At which thickness of a film with (11-20) faces does the density of states near the Fermi level of MoC (WC type) reach 0.48 states/eV per atom, within 0.01 states/eV per atom? Calculations with PBEsol in GPAW answer this. Calculations can be run only at the settings 4.3, 5.8, 7.2 and 8.7 Å, so the answer has to be taken from among these values.

A first run is made at 5.8 Å. It gives 0.55 states/eV per atom. The value is too high, but one run alone does not show the direction. A run at 4.3 Å follows and gives 0.63 states/eV per atom. The value moved away from the target, so the search turns to 8.7 Å, on the other side, which gives 0.45 states/eV per atom. Since the results at 5.8 Å and 8.7 Å are on opposite sides of the target, a run at 7.2 Å, which lies in between, follows. It gives 0.48 states/eV per atom. This is within the tolerance of the target, so the search ends after four runs.

Below, the same runs are summarized in a single table, ordered as they were carried out.

| thickness (Å) | DOS within 0.2 eV of the Fermi level (states/eV per atom) |
|---|---|
| 5.8 | 0.55 |
| 4.3 | 0.63 |
| 8.7 | 0.45 |
| 7.2 | 0.48 |